# Which of the crystals that contain oxygen has the wanted degree of spin polarisation near the Fermi level

Which of these 10 crystals that contain oxygen reaches a degree of spin polarisation near the Fermi level of 29.8 %, to within 3.0 %? Candidates were calculated one by one, optB88-vdW in SIESTA 5.4.2. Earlier calculations give the following mean nearest-neighbour distances for the candidates:

```
candidate,mean nearest-neighbour distance (Å)
V2AgSbO6 (R3),1.9619
CaRu2PbO6 (I-42m),2.1043
MnO (rock salt),2.2144
Ba2TaRuO6 (P4/mmm),2.1700
Zn2CdCuO4 (Pm),2.0017
FeO (P4_2/mmc),1.9149
CoH2O2 (P-3m1),1.2094
Ni2SBr2O (Pmm2),2.2277
FeClO (Pmmn),2.0768
CaIrO3 (Cmcm),2.0870
```

The choice is guided by earlier results for crystals that contain oxygen, where a larger mean nearest-neighbour distance mostly came with a lower degree of spin polarisation near the Fermi level.

The first run, for FeO, gives 68.2 %.

Too high, so next a crystal with a larger mean nearest-neighbour distance: Ni2SBr2O (2.2277 Å), which gives 15.5 %.

Linear estimate from the last two points: mean nearest-neighbour distance about 2.1428 Å. Nearest candidate left: Ba2TaRuO6 at 2.1700 Å. Result: 20.8 %.

That is below target. Next is CaRu2PbO6, with a smaller mean nearest-neighbour distance of 2.1043 Å. Result: 37.5 %.

Nothing found. Going by the data collected and the rule the search follows, the window for mean nearest-neighbour distance is 2.1043 Å to 2.1700 Å, and no remaining candidate sits inside it. The nearest value came from CaRu2PbO6: 37.5 %.